Picking one of the films that contain nickel by its minimum direct gap

We search 10 films that contain nickel for a minimum direct gap of 1.092 eV, allowing a deviation of 0.060 eV. The calculations, one candidate at a time, use r2SCAN in the unnamed code. The following table shows the mean nearest-neighbour distance for each candidate, as obtained in earlier calculations.

```
candidate        crystal structure    film  mean nearest-neighbour distance (Å)
NiAsP(010)                  Pca2_1   5.6 Å                                2.216
MgNiO3(0001)                   R-3   4.5 Å                                1.863
BaNiF6(11-20)                 R-3m   7.3 Å                                1.895
SrNiO3(10-10)               P6_3mc   9.3 Å                                2.000
Y2ZnNiO6(11-20)                R-3  10.9 Å                                1.943
BaNiO3(11-20)               P6_3mc  11.2 Å                                2.020
HfNiGe(110)           half-Heusler  12.3 Å                                2.464
LaNiBi(110)           half-Heusler   4.7 Å                                2.495
HfTiNi2Sn2(110)             Pmn2_1   3.8 Å                                2.391
TiNiGe(110)           half-Heusler   9.9 Å                                2.375
```

Since earlier results for films that contain nickel show that those with a larger mean nearest-neighbour distance mostly have a smaller minimum direct gap, we let the mean nearest-neighbour distance guide our choice.

1. We begin the search with NiAsP(010), obtaining a minimum direct gap of 0.339 eV.
2. That falls short of the target, so we move to SrNiO3(10-10), which has a smaller mean nearest-neighbour distance of 2.000 Å. The calculation gives 1.889 eV.
3. Because the value is above the target, we look for a larger mean nearest-neighbour distance and take BaNiO3(11-20) (2.020 Å). Its result is 1.121 eV.

That makes this crystal the one sought, and no further candidates need to be checked.